### Share of Se replaced by S needed for a given longitudinal speed of sound in CdSe (wurtzite)

This search varies the share of Se replaced by S for CdSe (wurtzite). The target is a longitudinal speed of sound of 4.167 km/s, give or take 0.030 km/s. The calculations use PBEsol in VASP. The settings available for runs are 0, 25, 50, 75 and 100 %, and no others.

We start at 50 %. The result is 3.839 km/s. This is too low. One run does not show which way to go. A second run at 0 % gives 3.581 km/s. The result moved away from the target. Reversing the direction, we run at 100 % and get 4.184 km/s. This falls within the tolerance of the target value, 4.167 km/s. The search ends after three runs. An interpolation between the runs puts exactly 4.167 km/s at roughly 97.5 %.